The aim is to identify which of 10 crystals that contain yttrium has a formation energy of −2.7916 eV/atom, within 0.1000 eV/atom. The formation energy is calculated for one candidate at a time with PBE in Quantum ESPRESSO 7.5. The following values of mean nearest-neighbour distance were taken from earlier calculations on the candidates.

```
candidate	mean nearest-neighbour distance (Å)
KYHf2O6 (P4/mmm)	2.2017
YAuSn (P6_3mc)	2.8825
YCrO3 (R-3c)	2.0241
LaYSc2O6 (P-3m1)	2.1258
YInSi2O7 (C2)	1.7452
YGa5Co (P4/mmm)	2.6208
YPt2 (cubic Laves)	2.8749
YNi (Pnma)	2.7003
Y2ScInN4 (C2/m)	2.3429
YInN2 (P3m1)	2.2078
```

Among crystals that contain yttrium, a larger mean nearest-neighbour distance has mostly been found together with a higher formation energy in earlier results, and the search is guided accordingly. YPt2 was calculated first and yielded −1.0896 eV/atom. As the last result is too high, Y2ScInN4, with a smaller mean nearest-neighbour distance (2.3429 Å), was calculated next and gave −1.2297 eV/atom. To bring the value down, the search moved to a smaller mean nearest-neighbour distance: YCrO3, with 2.0241 Å, gave −2.7654 eV/atom. The value falls within the tolerance, so the search was stopped at this crystal.